Among 12 crystals that contain arsenic, we seek one with a density of 4.61 g/cm³ within 0.09 g/cm³. The calculations use CHGNet 0.3.0+D3(BJ) as implemented in the chgnet package, one candidate at a time. Each candidate is listed with its known mean atomic mass.

| candidate | mean atomic mass (u) |
|---|---|
| Ca2ScAsO6 (I4/m) | 30 |
| Al2GaAs2P (P3m1) | 51 |
| Al2GaAsP2 (Imm2) | 43 |
| AlIn3AsP3 (Cm) | 67 |
| Al2GaAsP2 (P3m1) | 43 |
| Ga3InSb2As2 (Pm) | 90 |
| AsI3 (R-3) | 114 |
| MgSiAs2 (I-42d) | 51 |
| GaAs (zinc blende) | 72 |
| Ga2AsP (Pmn2_1) | 61 |
| In6As5N (P31m) | 90 |
| Ga3As2N (I-4m2) | 62 |

The choice of candidates follows a trend in earlier results for crystals that contain arsenic. There, a higher mean atomic mass mostly comes with a higher density.

Al2GaAs2P is calculated first. The result is 3.90 g/cm³.

The result is too low. We therefore pick a crystal with a higher mean atomic mass: AlIn3AsP3, at 67 u. It gives 4.59 g/cm³.

The target, 4.61 g/cm³, is thus met by this crystal. In total the search took two runs.